### Finding a crystal with a chosen minimum direct gap among crystals that contain cadmium

Which of 8 crystals that contain cadmium has a minimum direct gap of 0.68 eV, within 0.06 eV? The minimum direct gap is calculated for one candidate at a time with PBE+D3(BJ) in VASP. The calculations start from structures that had already been relaxed with PBE. For each candidate, the mean atomic mass is already known:

```
candidate            mean atomic mass (u)
ZnIn4CdO8 (F-43m)                    54.6
Ga2CdS4 (I-4)                        54.3
SrLi8CdB4O12 (P2/m)                  18.9
CdTe (zinc blende)                  120.0
Na2CdSnO4 (P-6m2)                    42.6
Ba2Cd2BiAsF2 (P4mm)                 102.7
CdS (wurtzite)                       72.2
ZnCd2PbSe4 (P3m1)                   101.7
```

Earlier results for crystals that contain cadmium show that those with a higher mean atomic mass mostly have a smaller minimum direct gap. This guides the choice of the next candidate.

For the first candidate, CdS, the result is 1.10 eV. That is too high, so a crystal with a higher mean atomic mass comes next: ZnCd2PbSe4, whose mean atomic mass is 101.7 u. It gives 0.95 eV. To bring the value down, a crystal with a higher mean atomic mass is chosen: Ba2Cd2BiAsF2, at 102.7 u. It gives 0.48 eV. The search ended without a match. Judging by the results so far and the rule that guided the search, the wanted crystal should have a mean atomic mass between 101.7 u and 102.7 u, but none of the untried candidates falls in that range. The closest result was that of Ba2Cd2BiAsF2, at 0.48 eV.